### Search over thickness of a film with (110) faces for the mean nearest-neighbour distance of CdS (zinc blende)

Which thickness of a film with (110) faces brings the mean nearest-neighbour distance of CdS (zinc blende) to 2.5001 Å, within 0.0030 Å? PBE calculations in GPAW 26.7.0 are made at several settings to find out. The available settings are limited to 4.2, 8.4, 12.6 and 16.8 Å.

The search starts at 16.8 Å, which gives 2.5264 Å. With the extreme setting, the first result was too high. The search therefore continued on the one remaining side with 12.6 Å, which gave 2.5154 Å. Since the target was not yet reached, the search goes further to 8.4 Å, which gives 2.4995 Å. This meets the target of 2.5001 Å within the tolerance, and the search stops after three runs.